Which of 12 crystals that contain aluminium has a minimum direct gap of 7.9 eV, to within 0.1 eV? I answer it with HSEsol in the unnamed code, one candidate after another. I relaxed the crystal structures beforehand with PBEsol, a different method from the one behind these values. For each candidate, the mean atomic mass is already known. The table gives it.

```
candidate     structure  mean atomic mass (u)
Al2In3P5           Imm2                  55.3
Ga3AlAs4            R3m                  67.0
GaAlP2              R3m                  39.7
Ba2TaAlO6         Fm-3m                  57.9
Ba2NbAlO6         Fm-3m                  49.1
ScZnAlO4            R3m                  28.8
AlInSbAs           P3m1                  84.6
LaY2AlO6           P3m1                  44.0
Y4AlGaIn4N10         Pm                  52.6
AlBO3              R-3c                  17.2
Sc3Al2InN6         P3m1                  32.3
Ga3AlN4            P3m1                  36.5
```

Earlier results for crystals that contain aluminium show that those with a higher mean atomic mass mostly have a smaller minimum direct gap, and I use that to guide the choice.

The first candidate is Ga3AlAs4, with a minimum direct gap of 1.5 eV. Since the result lies below the target, I pick ScZnAlO4, whose mean atomic mass is lower at 28.8 u. It gives 5.0 eV. The value is too low. Next is AlBO3, with a lower mean atomic mass of 17.2 u, and it gives 7.9 eV. This meets the target 7.9 eV within the tolerance, and the search ends with this crystal.